# Selecting among crystals that contain tin by band gap

Among 11 crystals that contain tin, we seek one with a band gap of 1.9 eV, allowing a deviation of 0.1 eV. Each candidate is calculated separately with RPBE, using GPAW. The geometries come from an earlier relaxation with PBEsol and were kept as they were for the present calculations.

Each candidate's mean atomic mass was already known, and these values are collected below.

```
candidate     structure  mean atomic mass (u)
Re6GeSnC2        P4/mmm                 133.3
Si2GeSn3N8           Pm                  42.6
Co3Sn2SeO           R3m                  72.7
Ge2SnN4          P2_1/m                  45.7
In2GeSnO7            Cm                  48.5
ZnSn5BiAsP2        Amm2                 100.5
ScInSiSnO7           P1                  38.1
Mg4SiGeSn2N8         P1                  34.2
ZnSnP2            I-42d                  61.5
ZnAu2SnSe4        I-42m                 111.7
GeSnO4          P-42_1m                  42.6
```

Earlier results for crystals that contain tin show that those with a higher mean atomic mass mostly have a smaller band gap, and this guided the choice of candidates.

1. The first candidate is ScInSiSnO7, which gives 3.1 eV.
2. Since the value lies above the target, the search moves to a higher mean atomic mass and takes Co3Sn2SeO (72.7 u), which yields 0.0 eV.
3. Drawing a straight line through the two most recent results places the target near a mean atomic mass of 51.5 u. The nearest remaining candidate is In2GeSnO7 (48.5 u), which yields 1.9 eV.

This crystal is the one that was looked for, and the search stopped here.